The aim is to find the thickness of a film with (010) faces that brings the ionisation energy of GaInAs2 (Cm) to 5.163 eV, within 0.010 eV. We answer this with PBE in GPAW. The available settings are limited to 4.2, 6.3, 8.4 and 10.5 Å.

We start at 8.4 Å and obtain 4.941 eV. The result lies below the target, so we probe 10.5 Å to see which way the value moves. This run gives 4.891 eV.

The change goes the wrong way, so the next run uses 6.3 Å, on the other side, and gives 4.963 eV. The last step went the right way but not far enough, so we continue to 4.2 Å. This gives 5.166 eV. This value is within the tolerance, which ends the search.